**Finding the thickness of a film with (110) faces at which GaP (zinc blende) reaches a set minimum direct gap**

Which thickness of a film with (110) faces brings the minimum direct gap of GaP (zinc blende) to 2.41 eV, within 0.02 eV? Calculations with rSCAN, done in GPAW, settle this. The crystal structures were relaxed beforehand with PBEsol, a different method. The choice of setting is limited to 3.9, 7.7, 11.6 and 15.4 Å.

The first run, at 11.6 Å, gives 2.05 eV.

This is too low. The direction is not yet known, so a second run is made at 3.9 Å. It gives 2.40 eV. The target 2.41 eV is met within the tolerance. The search ends here.